# The pressure at which HfSnS4 (P-3m1) has the wanted effective hole mass

I looked for the pressure at which the effective hole mass of HfSnS4 (P-3m1) hits 0.565 mₑ (tolerance 0.007 mₑ), using PBE+D3(BJ) in GPAW 26.7.0. Runs are only available at 0, 0.5, 1 and 2 GPa.

A first run at 0 GPa gives 0.707 mₑ. The value from the first run, at the edge of the available settings, is too high. That leaves one direction only, and 0.5 GPa gives 0.661 mₑ. A linear estimate from the last two runs points to about 1.54 GPa, so I ran the nearest setting, 2 GPa: 0.563 mₑ. That is close enough, so the search stops after three runs.